## Pressure as a control on the density of GaCo (CsCl type)

Our target is a density of 9.73 g/cm³ for GaCo (CsCl type), within 0.04 g/cm³. We vary the pressure and calculate each setting with HISS in the unnamed code. We treat the settings as a discrete list: 0, 5, 10, 15 and 20 GPa. A run at any value outside this list is not possible.

Our first setting is 0 GPa. It gives 9.54 g/cm³. The value so far is too low. Since pressure raises the density, we move to 10 GPa, which gives 9.94 g/cm³. If we draw a straight line through the last two results, it hits the target near 4.8 GPa. At 5 GPa, the nearest setting, we obtain 9.75 g/cm³. The result matches 9.73 g/cm³ within the tolerance, which ends the search.